For Na3SbSe4 (I-43m), the biaxial strain in the (001) plane is varied until the mean nearest-neighbour distance equals 2.7289 Å within 0.0010 Å. Each run is a PBE calculation in VASP. Only the settings -2.4, -1.2, 0, +1.2 and +2.4 % can be run.

At 0 %, the first result is 2.7385 Å. Value so far: too high. Known behaviour: stretching a crystal usually moves its atoms apart. Next setting: -1.2 %, result 2.7334 Å. By a linear estimate, the target lies at about -2.3 %. Running at the nearest available setting, -2.4 %, gives 2.7294 Å. This satisfies the tolerance, so no further runs are needed. Total: three runs.